We want to find the strain along [0001] under uniaxial stress at which NaNbO3 (R3c) has a uniaxial stress of -2.04 GPa, within 0.20 GPa. To find it, we use calculations with SevenNet-0, carried out in SevenNet. Calculations are available only at the following settings: -1.5, -0.75, +0.75 and +1.5 %.

We start at +0.75 % and obtain 1.03 GPa. The value so far is too high. Since more stretching needs more tensile stress, the next setting should lie on the side this indicates, so we try -1.5 %. It gives -2.09 GPa.

With this, the target of -2.04 GPa is met within the tolerance, and the search is complete. Interpolated between the runs, the value would equal -2.04 GPa at about -1.464 %.